A screen of crystals that contain manganese by formation energy

The goal was to find, among 13 crystals that contain manganese, a crystal with a formation energy of −2.864 eV/atom, give or take 0.100 eV/atom. Candidates were calculated one by one with PBEsol in the unnamed code. For each candidate, the mean atomic mass was known beforehand:

| candidate | structure | mean atomic mass (u) |
|---|---|---|
| Mn2ZnS3 | C2/c | 45.24 |
| NbMnB4 | Pmmm | 31.85 |
| CaMnBi2 | P4/nmm | 128.24 |
| ZrHf3Mn8 | P3m1 | 88.85 |
| Mn2CoRhGe2 | P-6m2 | 69.50 |
| MnFeNi | P3m1 | 56.49 |
| MnFeCoNi5 | P4/mmm | 57.90 |
| MnCo4Ni3 | P-4m2 | 58.34 |
| La2TiMnO6 | Fm-3m | 47.66 |
| MnGa | P4/mmm | 62.33 |
| MgMnF6 | Fm-3m | 24.15 |
| Mn3PO7 | R3m | 27.98 |
| MnCoNi2 | Pmmm | 57.81 |

Among crystals that contain manganese, a higher mean atomic mass had mostly gone together with a higher formation energy in earlier results. The search made use of this.

MnCo4Ni3 was calculated first. Its formation energy came to 0.019 eV/atom. That was too high, so the next candidate had a lower mean atomic mass: MgMnF6, with 24.15 u. It gave −2.795 eV/atom. With that result, the search had found its crystal after two runs.